Using PBE+D3(BJ) in VASP, we searched for the biaxial strain in the (001) plane at which the mean nearest-neighbour distance of CdSn5O6 (Pmm2) came to 2.188 Å, within 0.001 Å. We were able to run the calculations at -1, -0.5, 0, +0.5 and +1 % and at no other settings.

I started at 0 %, which gave 2.194 Å. At this point the value was too high. From physics, stretching a crystal usually moves its atoms apart. Following this, -0.5 % was run next and gave 2.189 Å. At -0.5 % the value was 2.189 Å, which met the target. The search took two runs.